Adjustment of pressure toward a set lattice parameter a for Bi2Te2S (R3m)

The lattice parameter a of Bi2Te2S (R3m) was to be brought to 4.1750 Å, within 0.0060 Å, by choosing the pressure. Each run used PBE+D3(BJ) in Quantum ESPRESSO. Runs were possible only at 0, 1.5, 3 and 4.5 GPa.

Run 1 was made at 0 GPa and gave 4.2640 Å.

The last value came out too high. As pressure usually shortens the lattice parameters, the appropriate side was clear, and 3 GPa produced 4.1939 Å.

A straight line through the last two runs reached the target at about 3.8 GPa. The nearest available setting, 4.5 GPa, gave 4.1624 Å.

No available setting satisfied the tolerance. The two neighbouring runs, 3 GPa and 4.5 GPa, enclosed 4.1750 Å between them. The nearer result belonged to 4.5 GPa (4.1624 Å), and linear interpolation indicated about 3.9 GPa.